Screening films that contain tellurium by electron affinity

Which of 10 films that contain tellurium has an electron affinity of 4.17 eV, within 0.02 eV? We calculate the electron affinity one candidate at a time with PBE in VASP. All structures have already been relaxed with PBEsol, and we use them as they are.

Earlier calculations provide the band gap of each candidate, listed below.

| candidate | crystal structure | film | band gap (eV) |
|---|---|---|---|
| GePb4Te4Se(11-20) | R3m | 8.8 Å | 0.8 |
| CdPbTe2(11-20) | R-3m | 4.4 Å | 1.0 |
| NiPtTe2(11-20) | R3m | 3.9 Å | 0.2 |
| Zn6Te5Se(100) | C2 | 19.1 Å | 1.5 |
| TlMo3Te3(0001) | P6_3/m | 9.1 Å | 0.2 |
| Cd2HgTe2Se(11-20) | P3m1 | 9.0 Å | 1.1 |
| Ge3Sn3Te3SeS2(010) | Cm | 18.6 Å | 0.5 |
| Pb6Te3Se2S(010) | C2/m | 19.9 Å | 0.4 |
| Cd5TeSeS3(11-20) | R3m | 6.4 Å | 1.6 |
| GeSnTeS(11-20) | R3m | 6.2 Å | 0.4 |

For films that contain tellurium, earlier results show that the electron affinity mostly falls as the band gap rises, with a larger band gap giving a smaller electron affinity. This steers the search.

The search begins with NiPtTe2(11-20). Its electron affinity is 4.76 eV.

The last value lies above the target, so the next candidate needs a larger band gap. We choose Cd2HgTe2Se(11-20) (1.1 eV), which gives 4.14 eV.

By linear estimate from the last two results, the target lies near a band gap of 1.1 eV. The closest remaining candidate, CdPbTe2(11-20) at 1.0 eV, gives 3.80 eV.

Against the rule of thumb, CdPbTe2(11-20) takes us further from the target. The band gap is clearly not all that counts, and we go on. We are below the target and move to a smaller band gap: Pb6Te3Se2S(010), at 0.4 eV, yields 4.17 eV.

The search ends with Pb6Te3Se2S(010), which gives 4.17 eV and meets the target.